### Finding the pressure at which Hf3C2 (P6_3/mmc) reaches a set density

Task: set the pressure so that the density of Hf3C2 (P6_3/mmc) is 12.68 g/cm³, within 0.02 g/cm³. Method: PBEsol. Program: GPAW. The choice of setting is limited to 0, 1.5, 3 and 6 GPa.

Start at 0 GPa. The run gives 12.45 g/cm³. The value so far is too low. Since pressure raises the density, the next setting is 1.5 GPa. It gives 12.57 g/cm³. Drawing a straight line through the last two results points to about 2.9 GPa. The next run is at 3 GPa, the nearest possible. It gives 12.69 g/cm³. This is within the tolerance. The search ends.